Finding the strain along [11-20] under uniaxial stress at which AlCuS2 (P6_3/mmc) reaches a set volume per atom

This search finds the strain along [11-20] under uniaxial stress that gives AlCuS2 (P6_3/mmc) a volume per atom of 18.51 Å³, within 0.02 Å³. Each run is a PBEsol calculation in VASP. The accessible settings are limited to -1.2, 0, +1.2 and +2.4 %.

At 0 %, the first run yields 18.24 Å³.
The value so far is too low. Since stretching a crystal usually gives it more volume, the next run uses +2.4 %, which gives 18.50 Å³.
This is within the tolerance, so the search ends.